### Finding the strain along [1-100] under uniaxial stress at which Ga2O3 (R-3c) reaches a target volume per atom

For Ga2O3 (R-3c), a volume per atom of 9.813 Å³ is wanted, within 0.008 Å³. The strain along [1-100] under uniaxial stress that gives it is found from PBEsol calculations in the unnamed plane-wave code. Available settings: 0, +1.5, +3 and +4.5 %. No other settings can be run.

The search is started at +1.5 %. The result is 9.762 Å³.

+3 % is chosen next. The reason is that the current value is too low and stretching a crystal usually gives it more volume. The run at +3 % gives 9.817 Å³. With this, the tolerance is met after two runs. No further runs are made.